Screening crystals that contain gold for a given elastic constant C13

This search runs through 9 crystals that contain gold one at a time, calculating the elastic constant C13 with PET-OMat-S in UPET 0.3.1, until one gives 68.9 GPa within 2.0 GPa.

Each candidate has a formation energy from earlier calculations. These are listed below.

```
candidate          formation energy (eV/atom)
Au5Sb (R32)                             0.015
Cu2AuAsS4 (P-42m)                      −0.082
Zn2CoAu (P4/mmm)                       −0.104
AgAu3Pd (P3m1)                          0.090
InAgAu2Sn (P3m1)                       −0.108
Zn2AuRe (P4/mmm)                        0.102
LiAu2 (CdI2 type)                      −0.350
ZnAu5 (R32)                            −0.094
AuPb (NiAs type)                       −0.091
```

Earlier results for crystals that contain gold show that those with a higher formation energy mostly have a higher elastic constant C13. This guides the choice of candidates. Run 1: InAgAu2Sn, with an elastic constant C13 of 55.0 GPa. Since the value is below the target, the search moves to a higher formation energy. Cu2AuAsS4, at −0.082 eV/atom, yields 61.4 GPa. The value is too low. The candidate AgAu3Pd has a higher formation energy, 0.090 eV/atom, and its result is 68.7 GPa. The crystal meets the criterion, so no further candidate is needed. Total: three runs.